Finding the biaxial strain in the (100) plane that gives Si3Ge (P-4m2) a chosen volume per atom

The question is which biaxial strain in the (100) plane brings the volume per atom of Si3Ge (P-4m2) to 21.0 Å³, within 0.1 Å³. Calculations with Tersoff in LAMMPS 22 Jul 2025 answer it. The available settings are -1, 0, +1 and +2 %. No others can be run.

At 0 %, the first result is 20.6 Å³.

The value so far is too low. It is known that stretching a crystal usually gives it more volume. This points to +1 %. The run there gave 20.9 Å³. This meets the target of 21.0 Å³ within the tolerance. The search stops after two runs.